Target: a mean nearest-neighbour distance of 3.096 Å for YScPb (I4/mmm), within 0.001 Å. The biaxial strain in the (001) plane is varied in PET-OMAD-S runs with UPET 0.3.1. We can run at -2.25, -1.5, -0.75 and 0 % only.

The search starts at 0 %, which gives 3.099 Å. The current result is too high. This points to -1.5 %, because stretching a crystal usually moves its atoms apart, and the run at -1.5 % gives 3.092 Å.

A straight line through the last two runs reaches the target at about -0.64 %. The nearest available setting, -0.75 %, gives 3.096 Å. The target, 3.096 Å, is reached within tolerance, so the search ends here after three runs.